# Searching crystals that contain potassium for a target volume per atom

The question is which of 11 crystals that contain potassium has a volume per atom of 9.96 Å³, to within 1.00 Å³. We answer it with r2SCAN calculations in VASP 6.6.1, one candidate at a time. Each candidate's mean atomic mass, known in advance, appears in the table below.

```
candidate                  mean atomic mass (u)
KMgF3 (cubic perovskite)                  24.08
KI (rock salt)                            83.00
KZn (Fd-3m)                               52.24
Cs2KYBr6 (Fm-3m)                          87.32
KTi2BiO6 (Fm-3m)                          43.98
KZnF3 (cubic perovskite)                  32.29
KCl (I4/mmm)                              37.27
KZnPF (P4/nmm)                            38.61
KI (NiAs type)                            83.00
KSrBr3 (cubic perovskite)                 73.29
KB3H8 (Cmcm)                               6.63
```

Among crystals that contain potassium, a higher mean atomic mass mostly goes with a larger volume per atom in earlier results. We use this trend to choose the next candidate. For KTi2BiO6, the first candidate, we obtain a volume per atom of 11.82 Å³. This is too high, so we turn to a crystal with a lower mean atomic mass: KCl, with 37.27 u, gives 31.44 Å³. The result for KCl moves away from the target, against the rule of thumb, so mean atomic mass alone does not determine the outcome. We continue the search. To bring the value down, we select KB3H8, whose mean atomic mass of 6.63 u is lower, and obtain 9.69 Å³. The result identifies this crystal as the one sought.